### Finding a specified density among crystals of space group Pmn2_1 that contain germanium

The question is which of 10 crystals of space group Pmn2_1 that contain germanium has a density of 8.23 g/cm³, within 0.10 g/cm³. We calculate the density for one candidate at a time, with LDA in GPAW.

Before the search, the mean atomic mass of each candidate is available. The values are these:

```
candidate  mean atomic mass (u)
MoSiGe                       66
CoNiSiGe                     55
CoPtSiGe                     89
Si3Ge                        39
Pd2GePb                     123
NiRuSiGe                     65
CoIrSiGe                     88
NiPdGe2                      78
NiPtSiGe                     89
CoPdSiGe                     67
```

Earlier results for crystals of space group Pmn2_1 that contain germanium show that those with a higher mean atomic mass mostly have a higher density. This guides the choice of the next candidate.

1. We begin with CoNiSiGe. Result: 7.58 g/cm³.
2. The value falls short of the target. A candidate with a higher mean atomic mass is MoSiGe (66 u), and its result is 7.54 g/cm³.
3. The result for MoSiGe moved away from the target, against the rule of thumb. So the mean atomic mass is not all that counts. We continue the search. Since we are below the target, we move to a higher mean atomic mass. NiPdGe2, at 78 u, gives 9.10 g/cm³.
4. A straight line through the two latest points gives a mean atomic mass of about 71 u. The nearest candidate left is CoPdSiGe (67 u), which gives 8.29 g/cm³.

This value matches the target of 8.23 g/cm³, so the crystal is the one sought, and we stop here.